At which biaxial strain in the (0001) plane does the minimum direct gap of Ge2TeS (R3m) equal 0.559 eV, within 0.006 eV? The question is answered by HSE06@PBE calculations in GPAW 26.7.0. The structures used here had been relaxed previously with a separate method, PBEsol. The setting can take only the values -1.5, -0.75, 0, +0.75 and +1.5 %, and no others are available for calculation.

A first calculation at 0 % gives a value of 0.511 eV. The result falls short of the target, but one run does not indicate the direction of change. A second run at +1.5 % gives 0.445 eV. Drawing a straight line through the two latest results gives about -1.09 % for the target. The run is made at -0.75 %, the nearest available setting, and yields 0.537 eV. The straight line through the two most recent points crosses the target at about -1.29 %. A run at -1.5 %, the nearest available setting, gives 0.559 eV. This result lies within the tolerance, and the search ended.